## The biaxial strain in the (11-20) plane at which CoPtO2 (R-3m) reaches a target mean nearest-neighbour distance

At which biaxial strain in the (11-20) plane does the mean nearest-neighbour distance of CoPtO2 (R-3m) come to 1.9173 Å, within 0.0010 Å? We determine this with PBEsol in Quantum ESPRESSO 7.5. The available settings are -0.75, 0, +0.75 and +1.5 %, and no others.

The first run, at 0 %, gives 1.9112 Å. The value so far is too low. Since stretching a crystal usually moves its atoms apart, the next run moves to +1.5 %, which gives 1.9230 Å. A straight line through the two latest results crosses the target near +0.78 %. We therefore calculate at +0.75 %, the nearest setting, and get 1.9171 Å. The result meets the target within the tolerance, and the search stops after three runs.